## Solution: tuning the density of AgI (zinc blende) through the share of Ag replaced by Na

I search for the share of Ag replaced by Na at which the density of AgI (zinc blende) comes to 2.7 g/cm³, accepting a deviation of 0.1 g/cm³. Each run is a PET-OMat-S calculation in UPET. I can only carry out calculations at 0, 25, 75 and 100 % and at no other setting.

My first calculation is at 0 %, and the result is 5.4 g/cm³. Starting from the extreme setting gave a value that is too high, so I move inward to 25 %. The result is 4.6 g/cm³. A linear estimate from the last two runs puts the target at about 84 %. I use the nearest setting, 75 %, and obtain 3.3 g/cm³. A straight line through the last two runs reaches the target at about 98 %. The nearest available setting is 100 %, which gives 2.7 g/cm³. This satisfies the tolerance, so no further run is needed.

Here is the full list of runs, kept in the order I ran them.

```
share replaced (%),density (g/cm³)
0,5.4
25,4.6
75,3.3
100,2.7
```